The task is to find which of 14 sheets that contain oxygen comes to an electron affinity of 3.398 eV, allowing 0.200 eV. The candidates are calculated with r2SCAN+D3(BJ) in VASP, one at a time.

The band gap of each candidate is already known from earlier calculations and is listed in the table below.

```
candidate	form	band gap (eV)
VMoO5	2 layers	0.650
LuBiS2O	single layer	0.994
NbI2O	3 layers	1.111
LiHO	5 layers	4.588
Sn2O3	2 layers	1.994
Cu2SO4	2 layers	1.933
SbPO4	2 layers	4.632
MgCdH4O4	2 layers	3.111
CaH2O2	single layer	4.455
VClO	single layer	0.208
BiIO	single layer	1.934
PbO	single layer	3.153
Hg4TeSO8	single layer	2.720
Mg2H2O3	single layer	3.394
```

Among sheets that contain oxygen, the electron affinity has mostly been found to decrease as the band gap becomes larger in earlier results, so this helped decide which candidate to try next.

1. MgCdH4O4 is calculated first, with a result of 1.169 eV.
2. This is too low, so the next candidate has a smaller band gap: NbI2O, with 1.111 eV. It gives 4.368 eV.
3. The last two results give a straight line. The target lies at a band gap of about 1.717 eV. Of the candidates left, Cu2SO4 is closest (1.933 eV). It gives 3.311 eV.

This is within the tolerance of the target, so this crystal is the one that was looked for.